So we have 9 crystals of two elements to pick from. Target density: 8.0 g/cm³, tolerance 0.4 g/cm³. Calculations are MACE-MPA-0 in MACE, one crystal at a time.

Here's the mean atomic mass of each candidate. That part is known already.

```
candidate,structure,mean atomic mass (u)
Al2O3,Pnma,20
Ir3Se8,R-3,110
YN,P6_3/mmc,51
NiAu,WC type,128
HfRh3,Cu3Au type,122
RhRu3,Pmm2,102
Fe2Ge,P6_3/mmc,61
Al5Ni,C2/m,32
MgCl2,I-42d,32
```

We look at earlier results for crystals of two elements. Those with a higher mean atomic mass mostly show a higher density. So we choose with that in mind.

The first run is RhRu3, and it gives 12.1 g/cm³.

Above target. Next is Fe2Ge, whose mean atomic mass is lower, at 61 u. We get 8.3 g/cm³.

So the answer is Fe2Ge, with 8.3 g/cm³. We needed two runs to get there.